# Worked example: tuning the band gap of MgSiN2 (I-42d) through the thickness of a film with (110) faces

The task in this exercise is to find the thickness of a film with (110) faces that brings the band gap of MgSiN2 (I-42d) to 3.84 eV, to within 0.03 eV, using HSE06@PBE as implemented in GPAW 26.7.0. Before these calculations, all structures were relaxed with a different method, PBE. Calculations are available only at the following settings: 4.9, 6.5, 8.2 and 9.8 Å.

The first run, at 4.9 Å, gives 3.20 eV. Our first choice was an extreme setting, and it produced a value that is too low. Only one side of the range is left to search. Running 8.2 Å gives 3.76 eV.

Continuing in the same direction to 9.8 Å gives 3.86 eV. We have reached the target of 3.84 eV within the tolerance, so we stop.

For reference, all runs from this exercise are collected here in the order they were carried out.

```
thickness (Å)	band gap (eV)
4.9	3.20
8.2	3.76
9.8	3.86
```